Volume per atom of BeTe (zinc blende) as a function of isotropic strain

This section finds the isotropic strain giving BeTe (zinc blende) a volume per atom of 20.1 Å³, within 0.2 Å³, using r2SCAN calculations in the unnamed code. The data set contains runs at -5.73, -3.96, -1.73, 0 and +1.44 % and at no other settings.

The search starts at 0 %, which gives 22.6 Å³. The current value is too high. Since a stretched lattice has more volume per atom, the next setting is −3.96 %, which gives 20.1 Å³. That lies within the tolerance, so no further runs are made.